**Step by step: choosing the pressure for a wanted mean nearest-neighbour distance in Sc2InN3 (P-3m1)**

Suppose we need the mean nearest-neighbour distance of Sc2InN3 (P-3m1) to be 2.2646 Å, to within 0.0010 Å. At which pressure does that happen? Calculations with PET-OMat-S in UPET can tell us. You cannot pick any value you like here. Runs are possible at 0, 1.5, 3 and 4.5 GPa, and at no other settings.

Starting at 0 GPa, the result is 2.2737 Å. So far the value is too high. Since pressure usually brings the atoms closer together, the next setting should lie on the side this points to, so we try 1.5 GPa. It gives 2.2675 Å.

We are moving the right way but have not arrived. A run further on, at 3 GPa, gives 2.2616 Å. No setting gives a result within the tolerance. The two neighbours 1.5 GPa and 3 GPa have results on either side of the target of 2.2646 Å, and 1.5 GPa is the closer of them with 2.2675 Å. A straight line between the two results would meet the target at about 2.2 GPa.

Below, each run from the steps above appears once, in the same order as in the text.

```
pressure (GPa)  mean nearest-neighbour distance (Å)
0                                            2.2737
1.5                                          2.2675
3                                            2.2616
```